For HfMoN2 (P-6m2), the shear strain between [11-20] and [0001] giving a mean nearest-neighbour distance of 2.1672 Å within 0.0009 Å is sought through LDA calculations in SIESTA. We considered exclusively the values 0, +0.75, +1.5 and +2.25 %.

Starting from 0 %, the result is 2.1791 Å. Here the first setting, taken from one end of the range, gave too high a result. Consequently, the search moves to +0.75 %, which gives 2.1730 Å. From a straight line through the two latest results, the target lies near +1.46 %. We use +1.5 %, the closest setting, and obtain 2.1669 Å. Since this matches the target of 2.1672 Å within the tolerance, no further runs are needed.